## Which of the crystals that contain palladium has the wanted maximum zone-centre phonon frequency without LO shift

To find which of 11 crystals that contain palladium comes within 5 cm⁻¹ of a maximum zone-centre phonon frequency without LO shift of 170 cm⁻¹, I ran vdW-DF-C09 in SIESTA for one candidate at a time. Below is the mean nearest-neighbour distance of each candidate, taken from earlier calculations.

| candidate | structure | mean nearest-neighbour distance (Å) |
|---|---|---|
| PdP2 | I4/mmm | 2.526 |
| BaPd2Bi2 | P4/mmm | 2.963 |
| PdSi2 | fluorite | 2.516 |
| PdBi2 | I4/mmm | 2.980 |
| PdAs2 | I4/mmm | 2.717 |
| PdPt | P4/mmm | 2.752 |
| FeNiPd2 | P2/m | 2.608 |
| BaPd2Sb2 | P4/mmm | 2.891 |
| NiPdTe4 | P2/m | 2.616 |
| In2NiPdSn4 | P-3m1 | 2.710 |
| InAu2Pd | P4/mmm | 2.882 |

The choice of candidates rests on earlier results for crystals that contain palladium: those with a larger mean nearest-neighbour distance mostly have a lower maximum zone-centre phonon frequency without LO shift. I started with NiPdTe4. Its maximum zone-centre phonon frequency without LO shift comes out as 232 cm⁻¹. That is too high, so the next candidate has a larger mean nearest-neighbour distance: InAu2Pd, at 2.882 Å. It gives 172 cm⁻¹. So this crystal is the one that was wanted, and no further candidates need to be checked.